In this part we want to find the isotropic strain at which the shortest interatomic distance of As (I4_132) reaches 2.62 Å, within 0.01 Å. To answer this we ran calculations with PBE in the unnamed plane-wave code. Our choice was restricted to the settings we could actually run, which were -1.98, -1.81, 0 and +5.88 %.

The run at 0 % comes out at 2.47 Å. Our current value is too low. From physics we expect that stretching the lattice lengthens the bonds. Following that, we chose +5.88 %, and it gave 2.62 Å. That is within the tolerance, so the search stops here.